Search among 11 films that contain sulfur for an ionisation energy of 5.870 eV, tolerance 0.040 eV. Each candidate run separately with PBEsol in VASP. Below is the mean nearest-neighbour distance for every candidate, taken from earlier calculations.

\begin{tabular}{lrrr}
\hline
candidate & crystal structure & film & mean nearest-neighbour distance (Å) \\
\hline
CoSbS(001) & P2\_13 & 8.6 Å & 2.26 \\
Mg3Hg2SeS4(11-20) & R3m & 8.2 Å & 2.44 \\
Cs2RbKS6(010) & Cm & 11.4 Å & 2.54 \\
Mg3ZnS4(11-20) & P-6m2 & 10.6 Å & 2.39 \\
CaMgS2(11-20) & R-3m & 7.7 Å & 2.52 \\
Ga2SeS(100) & Pmn2\_1 & 9.3 Å & 2.31 \\
Ag2S(100) & Cmcm & 9.3 Å & 2.41 \\
Hg5TeSe2S2(100) & Imm2 & 8.7 Å & 2.57 \\
ZnAlPS(11-20) & R3m & 13.4 Å & 2.30 \\
MgBeHgS3(11-20) & P3m1 & 5.8 Å & 2.23 \\
PbS(11-20) & P6\_3mc & 4.1 Å & 2.69 \\
\hline
\end{tabular}

Earlier results on films that contain sulfur: as the mean nearest-neighbour distance rises, the ionisation energy mostly falls. A larger mean nearest-neighbour distance usually means a lower ionisation energy. This guides which candidate to try.

First calculation, Mg3ZnS4(11-20): 5.616 eV. Too low a result points to a smaller mean nearest-neighbour distance, and Ga2SeS(100), at 2.31 Å, is calculated next, yielding 5.297 eV. Ga2SeS(100) moved away from the target, against the rule of thumb. So mean nearest-neighbour distance is not all that counts. Search continues. Under target, so smaller mean nearest-neighbour distance next. Candidate MgBeHgS3(11-20), mean nearest-neighbour distance 2.23 Å. Result: 5.850 eV. This is the crystal we were looking for. The search ends.